## Biaxial strain in the (001) plane as a handle on the volume per atom of LaIrSi3 (I4mm)

The task is to find the biaxial strain in the (001) plane that brings the volume per atom of LaIrSi3 (I4mm) to 17.92 Å³, within 0.03 Å³, using r2SCAN in the unnamed plane-wave code. Our options for the calculation are -3, -2, -1 and 0 %. Any answer has to be one of these.

First we try −2 %, which gives 17.68 Å³. With the value too low, and given that stretching a crystal usually gives it more volume, the next setting to try is 0 %. It gives 18.14 Å³. From a linear estimate based on the last two runs, the target should be near −1.0 %, so the next run is at −1 %, the nearest available, giving 17.91 Å³. Close enough to 17.92 Å³, and the search ends after three runs.

All the runs just described are collected below, in the order they were carried out.

| strain (%) | volume per atom (Å³) |
|---|---|
| −2 | 17.68 |
| 0 | 18.14 |
| −1 | 17.91 |